Here the question is which of 9 crystals of space group P-3m1 that contain arsenic gives a maximum zone-centre phonon frequency without LO shift of 219.0 cm⁻¹. A deviation of 4.0 cm⁻¹ is allowed. The maximum zone-centre phonon frequency without LO shift is calculated candidate by candidate, using MACE-MPA-0 in MACE 0.3.16. We start from known values. Earlier calculations give the volume per atom of all candidates, listed here.

| candidate | volume per atom (Å³) |
|---|---|
| AlBAs2 | 15.7 |
| VWAs2 | 15.5 |
| VCrAs2 | 15.9 |
| CaCd2As2 | 24.9 |
| Ta3Nb3As4C2 | 15.5 |
| VMnAs2 | 15.8 |
| GaIn2SbAs2 | 23.7 |
| VMoAs2 | 15.6 |
| AlInAs2 | 21.3 |

For crystals of space group P-3m1 that contain arsenic, earlier results link two properties. When the volume per atom is larger, the maximum zone-centre phonon frequency without LO shift is mostly lower. The search follows this trend. The first calculation is for GaIn2SbAs2. It gives a maximum zone-centre phonon frequency without LO shift of 124.3 cm⁻¹. This lies below the target. A smaller volume per atom should help. AlInAs2 is taken next, with a volume per atom of 21.3 Å³. The result is 198.5 cm⁻¹. The value falls short. So the search moves to a smaller volume per atom. Next is VCrAs2, with 15.9 Å³. It yields 237.3 cm⁻¹. The search ends here without a match. The results so far and the guiding rule place the wanted volume per atom between 15.9 Å³ and 21.3 Å³. No untried candidate falls in that range. The closest result came from VCrAs2, with 237.3 cm⁻¹.